At which biaxial strain in the (11-20) plane does MgCdSn2O6 (R3) reach a band gap of 2.252 eV, within 0.010 eV? This is determined by calculations with r2SCAN+D3(BJ) in VASP. Input structures: relaxed with PBE. Calculations are available only at -2.4, -1.2, 0, +1.2 and +2.4 %.

A first calculation at 0 % gives 2.178 eV. Too low. To find the direction, the next run is made at −1.2 %, giving 2.226 eV.

A straight line through the last two runs reaches the target at about −1.8 %. The nearest available setting is −2.4 %, which gives 2.258 eV. The result matches 2.252 eV within the tolerance. The search ends after three runs.

For reference, the complete list of runs follows, ordered by time of execution.

| strain (%) | band gap (eV) |
|---|---|
| 0 | 2.178 |
| −1.2 | 2.226 |
| −2.4 | 2.258 |